### Finding the biaxial strain in the (001) plane that gives TiW2 (Cmmm) a wanted volume per atom

We determine the biaxial strain in the (001) plane for which the volume per atom of TiW2 (Cmmm) equals 16.17 Å³ within 0.02 Å³, and we do so by running MACE-MPA-0 calculations in MACE. For this question, the available settings are -1.5, -0.75, 0, +0.75 and +1.5 %, and we cannot compute any values in between.

We begin with a run at 0 %, which gives 16.07 Å³.
So far the result is too low. We know that stretching a crystal usually gives it more volume. This points to +0.75 %, which yields 16.18 Å³.
Since the value is within the tolerance, the search ends.